At which share of S replaced by Te does the lattice parameter a of MgCdS2 (P3m1) reach 4.63 Å, within 0.03 Å? We answer this with PBE calculations in VASP. We can run calculations only at 0, 16.7, 50, 83.3 and 100 %.

We start at 50 % and obtain 4.39 Å. The value lies below the target. A single run gives no direction, so we try 0 % next and obtain 4.12 Å. From a linear estimate on the last two points, the target lies at about 94 %. The run at the nearest setting, 100 %, gives 4.64 Å. This value falls within the tolerance, and the search concludes.